Crystals of space group P-6m2: locating a crystal with a chosen band gap

We look among 11 crystals of space group P-6m2 for one with a band gap of 3.5 eV, within 0.2 eV. The band gap is calculated for one candidate at a time, with HSE06 in VASP. All geometries had been optimized with r2SCAN before this work. We already know the mean atomic mass of all candidates. The table shows it.

```
candidate  mean atomic mass (u)
GeSn                       95.7
Cr2SbTe                    88.3
SiGeO4                     27.5
Y2GaInS6                   55.5
BaSrMn2O6                  43.1
Cs2TiPCl                   76.0
SrPt2PbO6                  78.1
Ca2Cu2AsP                  52.2
AlGaIn2O6                  42.2
KMgScH6                    12.7
Sc2AlInO6                  32.8
```

For crystals of space group P-6m2, mean atomic mass and band gap mostly move in opposite directions in earlier results. A higher mean atomic mass therefore suggests a smaller band gap. The first candidate is Cs2TiPCl. Its band gap comes out at 0.0 eV. Below the target, the search moves to a lower mean atomic mass and takes SiGeO4 (27.5 u). This gives 6.2 eV. A straight line gives about 48.6 u for the mean atomic mass. Among the remaining crystals, Ca2Cu2AsP (52.2 u) is nearest. The result is 0.5 eV. A linear estimate from the last two results points to a mean atomic mass near 39.2 u. The closest remaining candidate is AlGaIn2O6 (42.2 u). Its result is 3.6 eV. This is the crystal sought. In total, four runs were made.